Calculations with PBEsol+D3(BJ) in Quantum ESPRESSO 7.5 were used to find at which pressure the band gap of NaBr (rock salt) came to 4.404 eV, within 0.010 eV. No runs were possible at settings other than 0, 0.5, 1, 1.5 and 2 GPa.

The search began at 0 GPa, which gave 4.239 eV. Starting from an extreme setting gave a value that was too low. With every remaining setting on one side, 1 GPa was tried next, and the result was 4.357 eV. A linear estimate from the last two runs put the target at about 1.40 GPa, so the next run was at 1.5 GPa, the closest setting available. It gave 4.409 eV. Since this lay within the tolerance, the search was complete.